Which of 14 crystals with the half-Heusler structure has a shear modulus of 53.99 GPa, within 2.00 GPa? The shear modulus is calculated with PBEsol in GPAW, one candidate at a time.

From earlier calculations, the candidates have the following values of formation energy:

| candidate | formation energy (eV/atom) |
|---|---|
| LuZnSn | -0.34 |
| ScPtSb | -1.19 |
| ZrCoP | -1.07 |
| ScAuSn | -0.84 |
| NaAlGe | -0.03 |
| KAlSi | 0.35 |
| LiAlSn | -0.19 |
| NbFeSb | -0.42 |
| VNiSi | -0.36 |
| NbRhPb | -0.17 |
| HfCoSi | -0.61 |
| HfNiPb | -0.39 |
| CaAuSb | -0.84 |
| LuNiP | -0.99 |

Among crystals with the half-Heusler structure, a higher formation energy has mostly gone with a lower shear modulus in earlier results, and the search uses this as a guide.

First comes KAlSi. Its shear modulus is 15.96 GPa. Too low, so the search moves to a lower formation energy. The choice is VNiSi, with -0.36 eV/atom, which gives 80.11 GPa. By a linear estimate, the target lies at a formation energy of about -0.07 eV/atom. The next candidate is NaAlGe, nearest at -0.03 eV/atom, with a result of 33.58 GPa. The last two results, joined by a straight line, call for a formation energy near -0.17 eV/atom. Among those left, NbRhPb (-0.17 eV/atom) is closest. It gives 55.13 GPa. This crystal meets the target of 53.99 GPa within the tolerance and is the one that was looked for.